Which of the crystals of space group P-3m1 has the wanted volume per atom

This page tracks a search among 14 crystals of space group P-3m1. The goal is a volume per atom of 20.0 Å³, give or take 0.9 Å³. Candidates are calculated one by one with PBE in VASP 6.6.1.

For all candidates, the mean atomic mass is known in advance:

| candidate | mean atomic mass (u) |
|---|---|
| BaCd2Sb2 | 121.13 |
| Ag3Bi2 | 148.31 |
| Zr2HfS6 | 61.48 |
| Cs3Ta2NbO9 | 66.50 |
| AgAu5Sn6 | 150.41 |
| BaSr2Sn3O9 | 54.18 |
| Zn2Cd4Se3S3 | 76.12 |
| TiNb2N3 | 45.95 |
| VWSb2 | 119.58 |
| Ni2CuO3 | 38.15 |
| ZrTi2N3 | 38.16 |
| ZrTi2Pb3Se9 | 101.29 |
| CuAuGe2 | 101.44 |
| ZnSnPb4Te6 | 148.21 |

The choice is guided by earlier results for crystals of space group P-3m1. They show that a higher mean atomic mass mostly comes with a larger volume per atom. Candidate 1 is AgAu5Sn6. It gives 23.7 Å³. Since the value is too high, we look for a lower mean atomic mass. BaCd2Sb2 has 121.13 u. It gives 33.5 Å³. The rule of thumb fails for BaCd2Sb2. Its result moved away from the target, so the mean atomic mass is not the whole story. Since the value is too high, we look for a lower mean atomic mass. BaSr2Sn3O9 has 54.18 u. It gives 14.1 Å³. From a linear estimate, the target sits at a mean atomic mass of about 74.54 u. Zn2Cd4Se3S3 (76.12 u) is the closest candidate left. We get 20.8 Å³. The result is close enough to the target. So this crystal is the one we wanted.